Using VASP and PBE+D3(BJ), we sought the pressure at which the lattice parameter b of GaB7P4N4 (Pmm2) comes to 6.2627 Å, with a tolerance of 0.0200 Å. The possible settings are 0, 1, 2 and 3 GPa, and no others.

A first calculation at 0 GPa yields 6.5975 Å.

Because pressure usually shortens the lattice parameters, a result that is too high points to 2 GPa. That run gives 6.2634 Å. That matches 6.2627 Å within tolerance, so the search stops here, after two runs.